The aim here is to find the biaxial strain in the (010) plane at which the in-plane stress of SiGeO4 (P2_1/c) reaches -5.0 GPa, within 1.0 GPa. Calculations with PBE in Quantum ESPRESSO 7.5 provide the answer. Because runs can only be performed at -2.4, -1.2, +1.2 and +2.4 %, the question comes down to choosing among these settings.

Starting at +1.2 %, the calculation returns 5.4 GPa. It is known that more stretching needs more tensile stress. Since the value found so far is too high, the search shifts accordingly to -1.2 %, where the result is -5.6 GPa.

This result is close enough to the target of -5.0 GPa, and the search stops. Interpolation suggests that precisely -5.0 GPa corresponds to a setting of about -1.07 %.